## Searching crystals of three elements for a target elastic constant C44

Among 10 crystals of three elements, which one has an elastic constant C44 of 168 GPa, within 2 GPa? We calculate the elastic constant C44 one candidate at a time with RPBE in GPAW 26.7.0. Here is the volume per atom for each candidate, taken from earlier calculations:

| candidate | structure | volume per atom (Å³) |
|---|---|---|
| Al2AsP | R3m | 22.670 |
| Al2InAs3 | P3m1 | 26.047 |
| NbVC2 | P4/mmm | 10.416 |
| Al2SbAs | P-4m2 | 27.345 |
| GaAlAs2 | P-4m2 | 24.387 |
| Al3As2P | P3m1 | 23.146 |
| HfPtSi | half-Heusler | 19.296 |
| Al2GaAs3 | P3m1 | 24.288 |
| SiGeSn2 | P-4m2 | 29.695 |
| GaAlSb2 | P-4m2 | 30.909 |

Earlier results for crystals of three elements show that a larger volume per atom mostly goes with a lower elastic constant C44, and we use that to pick the next candidate.

We start with SiGeSn2, and its elastic constant C44 comes out as 38 GPa.

We're below the target, so we pick NbVC2, whose volume per atom of 10.416 Å³ is smaller. That gives 169 GPa.

So this is the crystal we were looking for.